Target: minimum direct gap of MgO (rock salt) at 4.72 eV ± 0.02 eV. Variable: biaxial strain in the (110) plane. Method PBEsol, program VASP. Runs are available only at -0.8, 0, +0.8 and +1.6 %.

First run at 0 % gives 4.65 eV. To see which way to go from a value that is too low, run at +1.6 %. It gives 4.32 eV. Wrong way. Try −0.8 %: 4.72 eV. The result is close enough to 4.72 eV. Search ends.

Summary of all runs above, oldest first:

| strain (%) | minimum direct gap (eV) |
|---|---|
| 0 | 4.65 |
| 1.6 | 4.32 |
| −0.8 | 4.72 |